The question is which of 11 films that contain vanadium has a surface energy of 0.591 J/m², within 0.080 J/m². The surface energy is calculated for one candidate at a time with PBEsol in the unnamed plane-wave code. The following table lists the candidates together with their mean nearest-neighbour distance, taken from earlier calculations.

```
candidate       crystal structure    film  mean nearest-neighbour distance (Å)
TiVO4(100)                P-42_1m   9.1 Å                               1.8212
Li2VO2F(110)                 C2/m   7.9 Å                               1.9091
TiVC2(110)                 P4/mmm   4.2 Å                               2.0421
VRh8(110)                  I4/mmm  11.3 Å                               2.5915
TaVC2(110)                 P4/mmm   8.6 Å                               2.0589
VB2(10-11)                 P6/mmm  15.6 Å                               1.8846
TiVSi2Ge2(110)               F222   4.1 Å                               2.4121
NbVO5(010)                     Cm   5.5 Å                               1.7379
V5S4(110)                    I4/m  18.8 Å                               2.3182
VIr3(100)                  I4/mmm   3.8 Å                               2.4412
V4Pd5(001)                 I4/mmm   5.5 Å                               2.5380
```

The selection relies on a trend found earlier for films that contain vanadium: a larger mean nearest-neighbour distance mostly accompanies a higher surface energy.

The first candidate is V5S4(110), whose surface energy comes out as 1.079 J/m². Too high a result calls for a smaller mean nearest-neighbour distance. The candidate TiVC2(110), at 2.0421 Å, gives 1.827 J/m². Against the expected tendency, TiVC2(110) lies further from the target than the previous candidate. The mean nearest-neighbour distance is thus not the only factor, and the search goes on. Being above the target, the result points to a crystal with a smaller mean nearest-neighbour distance. For NbVO5(010), with 1.7379 Å, the calculation gives 0.538 J/m². This is the crystal that was looked for, and the search stops here.